# Finding the pressure that gives In3Cu5O4 (Cm) a chosen lattice parameter c

At what pressure does the lattice parameter c of In3Cu5O4 (Cm) come to 10.300 Å, within 0.010 Å? I answered this with MACE-MPA-0 calculations in MACE 0.3.16. For this part of the report, the only settings that could be modelled were 0, 1.5, 3, 4.5 and 6 GPa.

At 0 GPa, the first calculation gives 10.433 Å. It is known that pressure usually shortens the lattice parameters. As the result up to this point was too high, this pointed towards 3 GPa, which gave 10.298 Å. This is within the tolerance, so the search ended here. Interpolation between the runs places exactly 10.300 Å at about 2.96 GPa.